Here the task is to find, among 10 crystals of space group Pm-3m, a crystal whose bulk modulus is 58.5 GPa, with a tolerance of 10.0 GPa. Each candidate is calculated separately with PBEsol, running Quantum ESPRESSO 7.5.

Earlier calculations give me the mean nearest-neighbour distance for each candidate, as follows.

| candidate | mean nearest-neighbour distance (Å) |
|---|---|
| ZrNb3C4 | 2.249 |
| CaZn3O4 | 2.202 |
| Li4ICl3 | 2.670 |
| SrCa3Te4 | 3.190 |
| Sc4Se3N | 2.602 |
| HfNb3C4 | 2.242 |
| TiNb3C4 | 2.207 |
| Al3NiN | 2.103 |
| K3LiI4 | 3.400 |
| Sn | 3.036 |

For crystals of space group Pm-3m, I know from earlier results that the bulk modulus mostly falls as the mean nearest-neighbour distance rises. Where I need a lower bulk modulus, I pick a candidate whose mean nearest-neighbour distance is larger.

1. The first candidate is HfNb3C4. It gives 304.8 GPa.
2. That is too high, so I turn to a crystal with a larger mean nearest-neighbour distance: SrCa3Te4, at 3.190 Å. It gives 39.2 GPa.
3. Drawing a straight line through the two latest points, I expect the target at a mean nearest-neighbour distance of about 3.121 Å. I take Sn, at 3.036 Å, the nearest one left, and obtain 54.7 GPa.

This is close enough to the target of 58.5 GPa, so I stop here with this crystal after three runs.